At which strain along [111] under uniaxial stress does the transverse strain of CsPbF3 (cubic perovskite) come to 0.44 %, within 0.04 %? I settle this with LDA calculations in VASP. The set of settings I can compute is fixed to -1, -0.5, +0.5 and +1 %, and no other setting can be checked.

I begin with a run at +1 % and obtain −0.42 %.

The last run left the value too low. Given that a crystal that is stretched in one direction usually shrinks across it, the next setting should be +0.5 %. With it I get −0.21 %.

Drawing a straight line through the last two runs puts the target at roughly −1.05 %. I take −1 %, the nearest available, and get 0.42 %.

With 0.42 % at −1 %, the target of 0.44 % is met. I needed three runs.